## Selecting a crystal from crystals of space group Cm by its effective electron mass

Which of 10 crystals of space group Cm has an effective electron mass of 0.273 mₑ, within 0.010 mₑ? I calculate the effective electron mass with mBJ in VASP, one candidate at a time. I took the structures from an earlier relaxation with PBEsol.

I list below the known minimum direct gap of the candidates, as obtained in earlier calculations.

| candidate | minimum direct gap (eV) |
|---|---|
| Sc5GaInN7 | 2.1 |
| AlIn2N3 | 1.6 |
| AlIn2Sb3 | 0.9 |
| Zn4TeS3 | 2.3 |
| Al4Ga2Sb3As3 | 1.1 |
| Al3InN4 | 3.2 |
| YSc3InN5 | 2.1 |
| AlGa3In2P6 | 2.1 |
| Al2GaInO6 | 4.8 |
| Al3Ga2InN6 | 3.6 |

Among crystals of space group Cm, a larger minimum direct gap has mostly gone with a larger effective electron mass in earlier results, and this guides my choice.

I start with Al3InN4, which gives 0.299 mₑ. That is too high, so I take a crystal with a smaller minimum direct gap next: Zn4TeS3, whose minimum direct gap is 2.3 eV. It gives 0.273 mₑ. With this crystal the search is complete after two runs.